From 9 crystals that contain indium, find one with an effective electron mass of 0.473 mₑ, to within 0.020 mₑ. Candidates are calculated singly with r2SCAN in VASP 6.6.1. The crystal structures were relaxed beforehand with another method, PBEsol.

Earlier calculations give the following values of band gap for the candidates.

```
candidate,band gap (eV)
LaIn2BiO6 (R32),2.283
Y2Al4GaInN8 (C2/m),1.342
YIn4N5 (R-3m),1.005
YScInN3 (P3m1),1.584
ScGaInN3 (P3m1),2.085
ScGa2InO6 (P3m1),2.594
InBN2 (P3m1),1.116
Cs2LiInCl6 (P4/mmm),1.459
YSc3InN5 (R3m),0.912
```

Earlier results for crystals that contain indium show that those with a larger band gap mostly have a larger effective electron mass. This guides the choice of the next candidate.

For LaIn2BiO6, the first candidate, the calculation gives 0.647 mₑ.

To bring the value down, YScInN3 is taken next, since its band gap is smaller (1.584 eV). The result is 0.486 mₑ.

Here the crystal meets the target of 0.473 mₑ, and no further candidates need checking.